Among 10 crystals with the zinc-blende structure, one is to be found whose lattice parameter a equals 5.9963 Å within a tolerance of 0.0500 Å. The candidates are calculated one after another, with LDA in SIESTA.

The search is guided by the mean atomic mass, which is known for each candidate and given in the table below.

```
candidate	mean atomic mass (u)
CdS	72.23
YSe	83.94
GaSi	48.90
GaTe	98.66
SnS	75.38
SiSn	73.40
InP	72.90
ZnTe	96.49
TaC	96.48
MnSi	41.51
```

For crystals with the zinc-blende structure, earlier results indicate that the lattice parameter a is mostly larger where the mean atomic mass is higher. This trend is used in choosing the next candidate. A first calculation is made for InP, giving 5.8566 Å. This is too low, so a crystal with a higher mean atomic mass is taken next: SnS, whose mean atomic mass is 75.38 u. It gives 6.3834 Å. This is too high, so a crystal with a lower mean atomic mass is taken next: SiSn, whose mean atomic mass is 73.40 u. It gives 5.9775 Å. This meets the target: SiSn gives 5.9775 Å.